Aim: among 14 films with (010) faces that contain germanium, find one with a work function of 4.879 eV, within 0.050 eV. Candidates are calculated one by one with PBE in VASP. Earlier calculations already provide the mean nearest-neighbour distances of the candidates, shown here:

| candidate | crystal structure | film | mean nearest-neighbour distance (Å) |
|---|---|---|---|
| CoNi2Ge3(010) | – | 10 Å, Co at the surface | 2.378 |
| Pt2SiGe(010) | Pmc2_1 | 18.2 Å | 2.430 |
| ZrSiGe(010) | Fdd2 | 11.4 Å | 2.639 |
| W3Si5Ge(010) | Fmm2 | 20.7 Å | 2.574 |
| YTlGe(010) | Cmcm | 20.7 Å | 2.979 |
| WSiGe(010) | Cmcm | 16.1 Å | 2.617 |
| VW2Si4Ge2(010) | Fmmm | 4.0 Å | 2.522 |
| HfTiGe2(010) | Amm2 | 7.7 Å | 2.687 |
| CoNiSiGe(010) | P2_1/m | 9.7 Å | 2.267 |
| Ni2Pd2Si2GeSn(010) | – | 12 Å, Sn at the surface | 2.411 |
| Ge2Sb2Te5(010) | Cm | 9.2 Å | 2.817 |
| PtGe2(010) | – | 12 Å, Ge at the surface | 2.509 |
| NiGe(010) | Pnma | 3.5 Å | 2.388 |
| Si2GeSnC2(010) | Cm | 5.2 Å | 1.994 |

For films with (010) faces that contain germanium, earlier results suggest that the work function is mostly smaller where the mean nearest-neighbour distance is larger, so the choice follows the mean nearest-neighbour distance.

The first candidate, ZrSiGe(010), gives 3.531 eV. The result is too low. Next comes CoNiSiGe(010), whose mean nearest-neighbour distance is smaller (2.267 Å). It gives 4.629 eV. Since the result falls short of the target, the next candidate is chosen with a smaller mean nearest-neighbour distance. This is Si2GeSnC2(010), with a mean nearest-neighbour distance of 1.994 Å, and its calculation yields 4.926 eV. This crystal fits the target, so the search stops here.